The question addressed is at which thickness of a film with (001) faces the density of states near the Fermi level of ZrNi (Cmcm) comes to 0.938 states/eV per atom, within 0.010 states/eV per atom. It is answered with PW91 calculations in SIESTA. Runs are possible only at the following settings: 4.1, 6.1, 8.1 and 10.2 Å.

The initial calculation is performed at 10.2 Å and yields 0.862 states/eV per atom.

6.1 Å was chosen next and gave 1.060 states/eV per atom. It was selected because the first run, made at an extreme setting, gave a value that was too low, which leaves only the settings on one side.

The target lies between the results at 6.1 Å and 10.2 Å, so 8.1 Å is run next. It gives 0.931 states/eV per atom.

This is within the tolerance, and the search ends after three runs.